Out of 9 crystals of space group Cm, we want the one with a volume per atom of 11.9 Å³, within 0.6 Å³. Calculations use SevenNet-0 in SevenNet and treat one candidate at a time. The mean atomic mass is already known for every candidate and is listed below.

| candidate | mean atomic mass (u) |
|---|---|
| Si3GeO8 | 23.74 |
| GeSnSb4Se8 | 93.58 |
| TaNb5N6 | 60.79 |
| Sn4Se3S5 | 72.67 |
| Al2InBN4 | 29.45 |
| AlGa2InAs4 | 72.62 |
| ScAlGa2O6 | 30.74 |
| Si7Ge4C | 41.59 |
| Y2HfGeO7 | 49.18 |

For crystals of space group Cm, earlier results suggest a simple rule: a higher mean atomic mass usually means a larger volume per atom. We let this rule steer the search. Our first candidate, AlGa2InAs4, gives 25.2 Å³. The value exceeds the target, so Al2InBN4, with a lower mean atomic mass of 29.45 u, comes next and gives 10.6 Å³. A linear estimate from the last two points suggests a mean atomic mass near 33.29 u. The closest remaining candidate is ScAlGa2O6, at 30.74 u, which gives 11.1 Å³. As the value falls short of the target, the next candidate is chosen with a higher mean atomic mass. This is Si7Ge4C (41.59 u), which yields 19.4 Å³. So the search finds nothing. Taken together, the results and the search rule say the mean atomic mass of the wanted crystal should lie between 30.74 u and 41.59 u. When we check the candidates still left, none lies in that range. For the record, the best result was 11.1 Å³, for ScAlGa2O6.